The biaxial strain in the (10-10) plane is varied for MgCo6Ge6 (P6/mmm). The aim is a mean nearest-neighbour distance of 2.464 Å, with a tolerance of 0.002 Å. The unnamed code computes each run with PBE. The available settings are -1, -0.5, 0, +0.5 and +1 %. No others can be used.

At 0 %, the first run yields 2.448 Å.

The value so far is too low. We know that stretching a crystal usually moves its atoms apart. The next setting is therefore +0.5 %. It gives 2.456 Å.

A straight line through the last two runs reaches the target at about +1.00 %. The nearest available setting is +1 %. It gives 2.464 Å.

The target of 2.464 Å is met within the tolerance. The search stops here.